A wanted band gap among crystals that contain caesium: search notes

Question: which of the 9 crystals that contain caesium has a band gap of 5.414 eV, within 0.100 eV? I calculate the band gap with r2SCAN in VASP 6.6.1, one candidate at a time. I collect the formation energy of each candidate from earlier calculations in the table below.

```
candidate              formation energy (eV/atom)
CsTe2Se6 (R-3m)                            −0.093
CsRbPdBr5F (Imm2)                          −1.439
Cs3SrPb2Cl9 (P-3m1)                        −2.034
Cs2Pb2I3Br3 (Pmc2_1)                       −1.473
Cs2PbSe3 (C2/m)                            −0.953
Cs2AgBiI4Br2 (I4/mmm)                      −1.235
Cs2Mg2SbP (P4mm)                           −0.729
Cs2AgAuBr6 (I4/mmm)                        −1.200
CsAlSiO4 (P6_3)                            −3.062
```

For crystals that contain caesium, earlier results suggest that the band gap is mostly smaller where the formation energy is higher. I pick candidates on that basis. For CsTe2Se6, the first candidate, the band gap is 0.000 eV. Since the value is too low, I pick CsAlSiO4, whose formation energy is lower at −3.062 eV/atom. Result: 5.410 eV. This is the crystal I was looking for, and the search ends after two runs.